The aim here is to find the biaxial strain in the (10-10) plane at which the volume per atom of AlCoNi (P3m1) reaches 11.82 Å³, within 0.01 Å³. Calculations with MACE-MPA-0 in MACE 0.3.16 provide the answer. Runs are available at -2.25, -1.5, -0.75 and 0 % and at no other settings.

To begin with, a run at 0 % gives 11.92 Å³. It is known that stretching a crystal usually gives it more volume. Since the value found so far is too high, the search shifts accordingly to −1.5 %, where the result is 11.73 Å³.

On a linear estimate, the target lies at about −0.79 %. The nearest setting that can be used is −0.75 %, and it gives 11.82 Å³. The result sits close enough to the target to count as a hit, and the search finishes after three runs.